I wanted to find the pressure at which Cs2PbSe3 (C2/m) has a density of 6.417 g/cm³ (tolerance 0.070 g/cm³), so I ran SIESTA with WC at several settings. Of all the settings, only 0, 1.5, 3 and 6 GPa are open to me for runs.

My first run, at 0 GPa, gave 4.987 g/cm³.

The value so far was too low. Since pressure raises the density, I knew which side to go to, and the next run at 1.5 GPa gave 5.639 g/cm³.

The last two runs, joined by a straight line, point to about 3.3 GPa. I went with 3 GPa, the closest I could do, which gave 5.936 g/cm³.

A straight line through the last two runs reaches the target at about 5.4 GPa. The nearest setting I could use was 6 GPa, and it gave 6.429 g/cm³.

This meets the target of 6.417 g/cm³ within the tolerance, and I ended the search after four runs.